Which of these 11 crystals of space group Cm that contain nitrogen has a band gap of 0.496 eV, give or take 0.100 eV? One candidate at a time, PBE calculations in Quantum ESPRESSO answer that. For the structures themselves, a prior relaxation with PBEsol was used. Already known for every crystal is the mean atomic mass, given in the table below.

```
candidate  mean atomic mass (u)
Ga2BiN3                    65.1
AlGaInN3                   42.3
GaAlN2                     31.2
Al2PN                      24.7
Al2GaN3                    27.6
In2PN                      68.7
Zr3Nb3CN5                  52.9
B3PN2                      15.2
ScGaIn2N4                  50.0
Ga2PN                      46.1
TiWCN                      64.4
```

Going by earlier results for crystals of space group Cm that contain nitrogen, those with a higher mean atomic mass mostly have a smaller band gap. This guides which one to try.

1. The first candidate is AlGaInN3, and its band gap comes out as 1.348 eV.
2. That is too high, so a crystal with a higher mean atomic mass comes next: Zr3Nb3CN5, whose mean atomic mass is 52.9 u. It gives 0.000 eV.
3. From a linear estimate, the target should be near a mean atomic mass of 49.0 u. Among the remaining crystals, ScGaIn2N4 (50.0 u) is closest and gives 1.061 eV.

Unfortunately the search came up empty. What I have so far, combined with the rule used to pick candidates, says the wanted mean atomic mass lies between 50.0 u and 52.9 u. None of the untried candidates falls in that range. Closest was Zr3Nb3CN5, at 0.000 eV.